# Search over the share of B replaced by Ga for a target heat capacity at 300 K of BN (zinc blende)

I wanted to know at which share of B replaced by Ga the heat capacity at 300 K of BN (zinc blende) would come to 8 J/(K·mol of atoms), within 1 J/(K·mol of atoms). This was worked out with r2SCAN calculations in VASP 6.6.1. Because runs were possible at 0, 25, 50, 75 and 100 % only, the search was restricted to this set of settings.

I started at 75 %, which gave 16 J/(K·mol of atoms). The value was above the target. Since one run could not show the direction, a second run was made at 100 %, which gave 18 J/(K·mol of atoms). The change moved away from the target, so I went to the other side, to 50 %. It gave 14 J/(K·mol of atoms). Since the last step moved toward the target without reaching it, the next run was made further on, at 0 %, and gave 8 J/(K·mol of atoms). This met the target: at 0 %, the value was 8 J/(K·mol of atoms), after four runs in total.

The runs were recorded in the table below in the same order as they were made.

| share replaced (%) | isobaric heat capacity at 300 K (J/(K·mol of atoms)) |
|---|---|
| 75 | 16 |
| 100 | 18 |
| 50 | 14 |
| 0 | 8 |